The aim is to find the strain along [001] under uniaxial stress at which the density of Ni4SiGe3 (Pm) reaches 7.738 g/cm³, within 0.004 g/cm³. This is determined by a series of PBEsol calculations in VASP. Calculations are available only at the following settings: -1, 0, +1 and +2 %.

The first run, at +1 %, gives 7.769 g/cm³. The result up to this point is too high. Given that stretching a crystal usually lowers its density, the setting +2 % is examined next. It gives 7.740 g/cm³. This agrees with the target of 7.738 g/cm³ within the tolerance, and the search ends after two runs.